### Which of the crystals of space group Imm2 that contain selenium has the band gap we want

The goal is to find, among 14 crystals of space group Imm2 that contain selenium, one with a band gap of 1.2 eV to within 0.1 eV. We compute the band gap candidate by candidate, using HSE06@PBE in GPAW. For the structures, we used ones already relaxed with PBE, a separate method from the one used here.

The table gives the mean atomic mass for all the candidates, known beforehand.

```json
[
  {"candidate": "Mg4Te2SeS", "mean atomic mass (u)": 57.9},
  {"candidate": "Mg4CdSe4S", "mean atomic mass (u)": 55.8},
  {"candidate": "BeCd2Se2S", "mean atomic mass (u)": 70.6},
  {"candidate": "Cd3TeSe2", "mean atomic mass (u)": 103.8},
  {"candidate": "Cd4PbSe5", "mean atomic mass (u)": 105.2},
  {"candidate": "ZnCd4Se5", "mean atomic mass (u)": 91.0},
  {"candidate": "ZnCd2SeS2", "mean atomic mass (u)": 72.2},
  {"candidate": "Zn3TeSe2", "mean atomic mass (u)": 80.3},
  {"candidate": "Ga2SeS2", "mean atomic mass (u)": 56.5},
  {"candidate": "Na2Bi2Te3Se", "mean atomic mass (u)": 115.7},
  {"candidate": "Mg3Se2S", "mean atomic mass (u)": 43.8},
  {"candidate": "Zn5Te2SeS2", "mean atomic mass (u)": 72.5},
  {"candidate": "Cd3Te2Se", "mean atomic mass (u)": 111.9},
  {"candidate": "Zn4CdSe4S", "mean atomic mass (u)": 72.2}
]
```

We can lean on earlier results here. For crystals of space group Imm2 that contain selenium, a higher mean atomic mass mostly comes with a smaller band gap.

1. First up is Zn4CdSe4S, at 2.0 eV.
2. The result exceeds the target, and the search turns to a higher mean atomic mass. The choice is Cd3TeSe2, at 103.8 u, which yields 1.1 eV.

Here we have it: this crystal is the one we wanted.